Among 10 crystals of space group P-3m1, which one reaches a maximum atomic spin moment of 1.07 μB, within 0.04 μB? Candidates are calculated one by one with PBE+D3(BJ) in VASP. From earlier calculations, the volume per atom of each candidate is already known:

| candidate | volume per atom (Å³) |
|---|---|
| HfVS4 | 18.9 |
| TiAl2PbO6 | 11.3 |
| V2Se2S | 22.7 |
| VSn3Se4S4 | 22.5 |
| Zr2VSnSe8 | 23.3 |
| LiTi3O6 | 10.7 |
| Hf2VSnSe8 | 23.3 |
| Al2CuSiO6 | 10.2 |
| NbReS4 | 18.0 |
| Ti2VSnSe8 | 21.5 |

The choice is guided by a trend seen in earlier results for crystals of space group P-3m1: a larger volume per atom mostly goes with a larger maximum atomic spin moment. For VSn3Se4S4, the first candidate, the calculation gives 1.33 μB. Too high. Moving to a smaller volume per atom, the next candidate is HfVS4 at 18.9 Å³, giving 1.10 μB. Close enough: this is the crystal that was wanted.